Finding the share of Ag replaced by Co that gives Ag (fcc) the wanted mean nearest-neighbour distance

For Ag (fcc), the aim was to find the share of Ag replaced by Co at which the mean nearest-neighbour distance reaches 2.570 Å, to within 0.020 Å. The calculations were made with PBEsol in VASP. As it stands, we can compute results at 0, 25, 50, 75 and 100 % and at no other settings.

The starting point was 25 %, where the result was 2.784 Å.
The result is too high, but a single run cannot indicate the direction. A second run at 50 % gave 2.638 Å.
Since the last step helped but did not go far enough, I continued to 100 %, which gave 2.449 Å.
On a straight line through the two latest runs, the target falls at about 68 %. The run at 75 %, the closest available, gave 2.568 Å.
With this result the target is met within the tolerance, after four runs.